### Search among crystals that contain arsenic for a given density

Goal: which of 15 crystals that contain arsenic has a density of 4.15 g/cm³, within 0.10 g/cm³? Density calculated one candidate at a time, with SevenNet-0 in SevenNet. Table of candidates with their known mean atomic mass:

| candidate | structure | mean atomic mass (u) |
|---|---|---|
| Al2GaAs3 | I-4m2 | 58.08 |
| Al3InAs2P2 | Pm | 50.94 |
| In4Bi3As | P-43m | 145.14 |
| In6SbAsP4 | C222 | 84.12 |
| GaIn4Sb3As2 | Cm | 104.41 |
| Al4SbAs3 | R3m | 56.81 |
| In6SbAs4P | Cm | 95.11 |
| MnCr2As3 | P-3m1 | 63.95 |
| CuAgAs2S2 | Pmn2_1 | 64.23 |
| Sr2Mn2ZnAs3 | I4mm | 71.91 |
| Al3Ga2BAs6 | P31m | 56.73 |
| MnRuAs | P-62m | 76.98 |
| Al3In3Sb4As2 | Cm | 88.52 |
| Al2Ga3InAs6 | Cm | 68.96 |
| Na6AsPO8 | P23 | 23.24 |

For crystals that contain arsenic, a higher mean atomic mass mostly goes with a higher density. That is from earlier results. We use it to pick the next candidate.

Began with Al3In3Sb4As2, which gives 4.81 g/cm³. The value is too high. With a lower mean atomic mass of 76.98 u, MnRuAs is next and gives 8.58 g/cm³. MnRuAs does not follow the rule. Other factors besides mean atomic mass matter. Going on. Over target, so lower mean atomic mass next. Candidate Na6AsPO8, mean atomic mass 23.24 u. Result: 2.76 g/cm³. This is below the target, so a crystal with a higher mean atomic mass is next: Al3InAs2P2, with 50.94 u. It gives 3.62 g/cm³. Linear estimate: mean atomic mass near 68.01 u. Nearest remaining candidate is Al2Ga3InAs6, at 68.96 u. Got 4.65 g/cm³. Linear estimate for mean atomic mass: 60.21 u. Al2GaAs3 is closest among those left, with 58.08 u. Value 4.09 g/cm³. The crystal we looked for is found. The search ends.